This section looks for a crystal among 15 crystals that contain sulfur whose band gap is 0.5 eV, give or take 0.1 eV. Candidates are calculated one by one with PBEsol+D3 in GPAW. The structures used here come from a prior relaxation with PBEsol. Below we list the mean atomic mass, which is already available for all candidates.

```
candidate          mean atomic mass (u)
Si3SnSe4S4 (P1)                      54
Mg3ZnS2O2 (Cmmm)                     29
MgIn2Se2S2 (C2)                      68
Zn2TeS (R3m)                         73
In2SeS (Pmn2_1)                      85
MgGa2Se2S2 (C2)                      55
CuInS2 (I-42d)                       61
GaAgSeS (Pm)                         72
CdSO4 (Pmn2_1)                       35
InS (Pnnm)                           73
Zn3CdSeS3 (Pm)                       60
SiSn3Se4S4 (P1)                      69
Zn3HgSe2S2 (Amm2)                    77
CdTe4S (Pmn2_1)                     109
ZnS (zinc blende)                    49
```

The choice is guided by earlier results for crystals that contain sulfur: those whose mean atomic mass is higher mostly have a band gap that is smaller.

The first candidate is MgGa2Se2S2, with a band gap of 2.2 eV. With the result above the target, we try In2SeS, whose mean atomic mass of 85 u is higher. Its result is 0.5 eV. This crystal fits the target of 0.5 eV, which ends the search.